Selection among crystals of two elements of a crystal with a prescribed minimum direct gap

The following question is considered: which of 13 crystals of two elements has a minimum direct gap of 0.8 eV, within 0.2 eV? The minimum direct gap is obtained with r2SCAN in Quantum ESPRESSO, one candidate after another. Relaxation of the crystal structures had been carried out with rev-vdW-DF2 before the present calculations were made. The table below lists the known mean atomic mass of each candidate.

\begin{tabular}{lrr}
\hline
candidate & structure & mean atomic mass (u) \\
\hline
SiC & zinc blende & 20.0 \\
AlN & P-6m2 & 20.5 \\
BP & Fmm2 & 20.9 \\
BN & P6\_3/mmc & 12.4 \\
BN & P-6m2 & 12.4 \\
MoO3 & Cmcm & 36.0 \\
PtS2 & CdI2 type & 86.4 \\
MoO3 & P2\_1/m & 36.0 \\
BP & P-6m2 & 20.9 \\
BN & NiAs type & 12.4 \\
BN & Fmm2 & 12.4 \\
SrBr2 & rutile & 82.5 \\
BN & wurtzite & 12.4 \\
\hline
\end{tabular}

The selection makes use of the observation, from earlier results for crystals of two elements, that a higher mean atomic mass is mostly accompanied by a smaller minimum direct gap. As the first candidate, BP (Fmm2) is taken. Its minimum direct gap comes out as 1.1 eV. The value is too high. The next candidate is therefore MoO3 (Cmcm), whose mean atomic mass is higher, at 36.0 u, and for which 1.2 eV is obtained. The calculation for MoO3 (Cmcm) leads away from the target, contrary to the rule of thumb. Other factors besides the mean atomic mass must be involved, and the search is resumed. Since the value exceeds the target, a candidate with a higher mean atomic mass is chosen, namely SrBr2 (82.5 u). The calculation yields 5.0 eV. Against the expectation from the rule of thumb, the value for SrBr2 lies further from the target. It follows that the mean atomic mass is not all that matters, and further candidates are examined. To lower the result, a crystal with a higher mean atomic mass is required, and PtS2, with 86.4 u, is selected. It gives 0.9 eV. This crystal meets the target of 0.8 eV within the tolerance and is thus the one that was sought. The search required four runs.